### Tuning the lattice parameter a of Sc7InN8 (P2/m) by pressure

To find the pressure at which Sc7InN8 (P2/m) had a lattice parameter a of 5.455 Å, within 0.005 Å, a series of PET-OMat-S calculations was run in UPET. Only the settings 0, 3, 6 and 12 GPa were available for the runs.

The search began at 0 GPa, which gave 5.561 Å. Because pressure usually shortens the lattice parameters, and the value obtained so far was too high, the appropriate next setting was 3 GPa. It gave 5.532 Å.

A linear estimate from the last two runs put the target at about 11.0 GPa, so the next run was made at the nearest available setting, 12 GPa. It gave 5.457 Å. The result lay within the tolerance of the target, so the search for 5.455 Å was complete after three runs.